This search looks for the share of N replaced by As that brings the lattice parameter a of GaN (wurtzite) to 3.83 Å within 0.04 Å. All runs use PBEsol in the unnamed plane-wave code. The available settings are 0, 33.3, 50, 83.3 and 100 %, and runs at settings in between are not possible.

The search begins at 33.3 %, which gives 3.44 Å.

That is too low, and one run does not show which way to go, so a second run follows at 83.3 %. It gives 3.85 Å. The search is complete after two runs, since the value meets the tolerance.